# Finding the strain along [11-20] under uniaxial stress that sets the minimum direct gap of SnSeS (P3m1)

At which strain along [11-20] under uniaxial stress does the minimum direct gap of SnSeS (P3m1) reach 0.778 eV, within 0.020 eV? We answer this with LDA calculations in FLEUR. The relaxed structures come from PBE+D3(BJ). Calculations exist for 0, +1.2, +2.4 and +3.6 % and for no other settings.

The first run, at 0 %, gives 1.004 eV.

After a first run at the end of the range that came out too high, only one direction is left. +2.4 % gives 0.769 eV.

This lies within the tolerance of the target. The search took two runs.

Exactly 0.778 eV would need about +2.31 %, by interpolation between runs.